Calculations with PET-OMAD-S in UPET 0.3.1 are used to find, among 10 crystals that contain strontium, a crystal whose Young's modulus equals 58 GPa to within 3 GPa. Only one candidate is calculated at a time.

Values of volume per atom from earlier calculations are given below for all candidates.

```
candidate           volume per atom (Å³)
SrZn2P2 (P-3m1)                   19.879
SrBrF (P4/nmm)                    21.226
SrMoO4 (I4_1/a)                   14.357
Sr2LiCBr (P4/mmm)                 23.946
BaSrNbAlO6 (F-43m)                12.148
SrAl2Si2 (P-3m1)                  22.132
BaSr2Hg3 (P-3m1)                  31.503
BaSrPb6 (Fm-3m)                   31.143
SrCaNCl (R3m)                     20.314
SrHfC3N6 (R3)                     15.929
```

For crystals that contain strontium, a larger volume per atom has been found in earlier results to go mostly with a lower Young's modulus, and the selection was guided accordingly.

The calculation for BaSrPb6, chosen as the first candidate, gives 40 GPa.

This result is too low, so a crystal with a smaller volume per atom is taken next: Sr2LiCBr, with a volume per atom of 23.946 Å³. It gives 61 GPa.

This crystal is thus the one sought, and no further candidates were calculated. In total, two runs were made.